I tried to identify which of 11 crystals of four elements has a minimum direct gap matching 4.5 eV within 0.2 eV. For this I ran optB88-vdW calculations in VASP 6.6.1, one candidate at a time. Before these calculations, I had relaxed the crystal structures with r2SCAN+D3(BJ). Since the mean atomic mass was already available for all candidates, I collected it in this table.

| candidate | mean atomic mass (u) |
|---|---|
| NaHf2HO5 (Cm) | 51 |
| La2SeCl2F2 (R-3m) | 67 |
| AlB3AsN3 (Pmm2) | 22 |
| Zr2Hf3Se7S3 (P3m1) | 91 |
| SnH9C3Br (P2_1/m) | 17 |
| InB3AsN3 (Pmm2) | 33 |
| SeC2S2N2 (Pnma) | 28 |
| Al2Ga6TeSe7 (P3m1) | 72 |
| NaTi2HO5 (Cm) | 22 |
| SnH9C3Cl (P2_1/m) | 14 |
| SnH9C3I (P2_1/m) | 21 |

Earlier results for crystals of four elements show that those with a higher mean atomic mass mostly have a smaller minimum direct gap. I used this to guide my choice. I began the search with La2SeCl2F2 and obtained 2.6 eV. This was too low, so I chose a crystal with a lower mean atomic mass next: InB3AsN3, whose mean atomic mass is 33 u. It gave 0.5 eV. Against my expectation, InB3AsN3 moved the result away from the target. So other things besides the mean atomic mass must play a role, and I carried on. Because the result was too low, I looked for a lower mean atomic mass and chose SnH9C3Cl at 14 u. I got 4.7 eV. So this is the crystal I was searching for, and I stopped at this point.